This search covers 15 crystals of space group Cm. The goal is a maximum zone-centre phonon frequency without LO shift of 563.1 cm⁻¹ within 10.0 cm⁻¹, and we calculate candidates one at a time using PBE+D3(BJ) in the unnamed plane-wave code. For each candidate, the mean nearest-neighbour distance from earlier calculations is as follows.

```
candidate    mean nearest-neighbour distance (Å)
SiGe5AsP5                                 2.3497
GaIn3Se4                                  2.5865
P4SeS5                                    2.2349
WMoTe4                                    2.7179
Ga2SbBr                                   2.6131
SiGeP2                                    2.3054
MgSn3O4                                   2.0990
In2SbBr                                   2.8471
TaWS4                                     2.4222
GaInTeSe                                  2.5960
Bi2Sb2Te5Se                               3.0028
TaSn2SeS5                                 2.4922
Al2SbBr                                   2.5830
In4TeSeS2                                 2.5962
Ga2In2TeSe3                               2.5562
```

Earlier results for crystals of space group Cm show that those with a larger mean nearest-neighbour distance mostly have a lower maximum zone-centre phonon frequency without LO shift, which helps choose where to look next.

First up is Bi2Sb2Te5Se, with a maximum zone-centre phonon frequency without LO shift of 164.1 cm⁻¹.

That is too low, so a crystal with a smaller mean nearest-neighbour distance is next: P4SeS5, whose mean nearest-neighbour distance is 2.2349 Å. It gives 442.7 cm⁻¹.

Too low a value calls for a smaller mean nearest-neighbour distance. The candidate MgSn3O4, with 2.0990 Å, is calculated next and gives 561.5 cm⁻¹.

This is the crystal we were looking for, so the search stops here.